### Reaching a target band gap in Mg2Zn2Si4P3N5 (P1) by adjusting the strain along [100] under uniaxial stress

The question here is at which strain along [100] under uniaxial stress the band gap of Mg2Zn2Si4P3N5 (P1) reaches 1.628 eV, within 0.020 eV. We answer it with PBE calculations in the unnamed code. The available settings are limited to -2, -1, 0, +1 and +2 %.

The first calculation is done at 0 %. It comes out at 1.777 eV. Since the value is too high and one run shows no direction, we add a run at −2 %. It comes out at 1.563 eV.

Drawing a straight line through the last two results, we expect the target near −1.4 %. We take the closest available setting, −1 %, and get 1.673 eV. Here the search finds no suitable setting. Neighbours −2 % and −1 % give results on either side of 1.628 eV, and both are outside the tolerance. The best we can do is −1 %, at 1.673 eV. Interpolating in a straight line between the two results, the target would be reached at about −1.4 %.